Finding the biaxial strain in the (100) plane for a set volume per atom in Al2Cu (I4/mcm)

Here, r2SCAN+D3(BJ) calculations in the unnamed code locate the biaxial strain in the (100) plane that gives Al2Cu (I4/mcm) a volume per atom of 13.7 Å³ to within 0.1 Å³. Runs are possible at -2.4, -1.2, 0, +1.2 and +2.4 % only.

Starting at 0 %, the calculation gives 14.1 Å³. The current value is too high. It is known that stretching a crystal usually gives it more volume. This points the search to -2.4 %, and the run there gives 13.7 Å³. This lies within the tolerance, so the search stops here.